# Search among crystals of space group P4/nmm for a given linear thermal expansion coefficient at 300 K

Which of 14 crystals of space group P4/nmm has a linear thermal expansion coefficient at 300 K of 9.4 ×10⁻⁶/K, within 0.6 ×10⁻⁶/K? We calculate the linear thermal expansion coefficient at 300 K for one candidate at a time with PBEsol in VASP 6.6.1. The table lists the Debye temperature of each candidate from earlier calculations.

| candidate | elastic Debye temperature (K) |
|---|---|
| BaAgSF | 264.8 |
| NbWC | 505.5 |
| HfCd | 215.2 |
| NaZnP | 355.8 |
| CsLiSe | 188.1 |
| CuW | 303.2 |
| KMgSb | 226.3 |
| ZrSiSe | 461.0 |
| KCdP | 249.0 |
| NaZnAs | 278.6 |
| HfGeS | 403.9 |
| LaAgPb2 | 176.9 |
| KCdSb | 173.3 |
| SrClF | 317.5 |

Earlier results for crystals of space group P4/nmm show that those with a higher Debye temperature mostly have a smaller linear thermal expansion coefficient at 300 K. This guides the choice.

The search begins with CsLiSe, which gives 29.9 ×10⁻⁶/K.

Too high. We pick a candidate with a higher Debye temperature, ZrSiSe (461.0 K). The result is 9.0 ×10⁻⁶/K.

The search is complete. This is the crystal it was looking for.